Target: a volume per atom of 12.765 Å³ ± 0.060 Å³ for CdF2 (fluorite). The setting varied is pressure, and each run is a WC calculation in Quantum ESPRESSO 7.5. The available settings are limited to 0, 3, 6, 9 and 12 GPa.

At 6 GPa, the starting point, the result is 12.462 Å³. The current value is too low, and pressure lowers the volume per atom. The search therefore continued with 3 GPa, which produced 12.752 Å³. The result falls within the tolerance, which completes the search.